The question here is at which biaxial strain in the (010) plane the density of WMo3Se8 (Pmm2) reaches 7.642 g/cm³, within 0.020 g/cm³. We'll answer it with PBE+D3(BJ) calculations in GPAW. The runs are limited to -1.5, -0.75, 0, +0.75 and +1.5 %, with nothing in between.

We start at 0 % and get 7.745 g/cm³.

So far the result is too high. The physics helps here: stretching a crystal usually lowers its density. Following that, we pick +0.75 %, which comes out at 7.653 g/cm³. This result meets the target within the tolerance, and with two runs made, we're finished.